The search covers 12 carbon-doped crystals. Goal: a substitution energy of 2.084 eV, within 0.100 eV. Each candidate is run separately with PBEsol in Quantum ESPRESSO. Known from earlier calculations, the change in volume per atom values of the candidates are as follows.

```
candidate  crystal structure                     defect  change in volume (%)
TaN                  WC type  C-doped, cell of 36 atoms                 0.306
Zr3N2                   R-3c  C-doped, cell of 30 atoms                 0.539
BN               zinc blende  C-doped, cell of 54 atoms                 0.545
Y2Sc3N5                 Immm  C-doped, cell of 30 atoms                 0.789
ZrHf2N2                  R3m  C-doped, cell of 35 atoms                 0.353
GaInN2                   R3m  C-doped, cell of 28 atoms                 0.616
LaB6                   Pm-3m  C-doped, cell of 28 atoms                −1.222
LaBN2                    P-1  C-doped, cell of 24 atoms                 0.798
ZrHfN2                P4/nmm  C-doped, cell of 32 atoms                 0.505
Sc5AlN6                 P2/m  C-doped, cell of 24 atoms                 0.935
Fe23B6                 Fm-3m  C-doped, cell of 29 atoms                −0.538
InN                 wurtzite  C-doped, cell of 36 atoms                 0.448
```

Earlier results for carbon-doped crystals show that a larger change in volume per atom mostly goes with a higher substitution energy. This guides the choice. First up: C-doped GaInN2. Result: 3.492 eV. Above target, so C-doped TaN is chosen for its smaller change in volume per atom of 0.306 %. It yields 1.873 eV. Linear estimate from the last two results: a change in volume per atom near 0.346 %. Of the remaining candidates, C-doped ZrHf2N2, at 0.353 %, comes nearest. Result: 1.877 eV. Below target, so C-doped InN is chosen for its larger change in volume per atom of 0.448 %. It yields 3.285 eV. The search ends without a match. Judging by the results so far and the rule behind the search, the wanted crystal should have a change in volume per atom between 0.353 % and 0.448 %. None of the untried candidates falls in that range. The closest result was that of C-doped ZrHf2N2, at 1.877 eV.